# Selection by band gap within a set of crystals that contain tin

Using r2SCAN in VASP 6.6.1, we calculated the band gap for one candidate at a time in order to find which of 11 crystals that contain tin reaches 2.63 eV within 0.10 eV.

Values of volume per atom for each candidate, taken from earlier calculations, are listed below.

| candidate | volume per atom (Å³) |
|---|---|
| BaAg2SnS4 (C2/m) | 23.6 |
| Hf2SnO6 (Immm) | 10.7 |
| SrMnSn2 (I4/mmm) | 29.0 |
| Cu2ZnSnS4 (Ama2) | 20.0 |
| KNaLa2Sn4O12 (I4/mmm) | 13.3 |
| CdCu2SnSe4 (Ama2) | 24.7 |
| RbK3Sn2I12 (P1) | 43.2 |
| AuPdSn4Bi4 (P222_1) | 27.0 |
| SiGe2SnO8 (Pmmn) | 9.6 |
| ZrNiSn (half-Heusler) | 19.1 |
| MgSnTeSe (Ima2) | 28.6 |

The selection relied on a trend seen in earlier results for crystals that contain tin, in which a larger volume per atom usually accompanies a smaller band gap. The first candidate, CdCu2SnSe4, gave a band gap of 0.00 eV. With the result below the target, the search moved to SiGe2SnO8, whose volume per atom is smaller at 9.6 Å³, and obtained 2.57 eV. As the value lies within the tolerance, this is the crystal sought, found after two runs.